# Pressure as a control on the lattice parameter a of Mg2Pb (antifluorite)

Using r2SCAN in GPAW, we look for the pressure that brings the lattice parameter a of Mg2Pb (antifluorite) to 6.66 Å, allowing a tolerance of 0.02 Å. It should be kept in mind that the calculations were restricted to 0, 2, 4 and 8 GPa.

The first run, at 0 GPa, gives 6.83 Å. The current value is too high, and the physics offers a clear guide here: pressure usually shortens the lattice parameters. Following this, the search turns to 2 GPa, where the value is 6.73 Å. Fitting a straight line to the last two results gives an estimate of about 3.4 GPa. The nearest available choice is 4 GPa, where the calculation returns 6.65 Å. With the result now inside the tolerance, the search ends. It required three runs in all.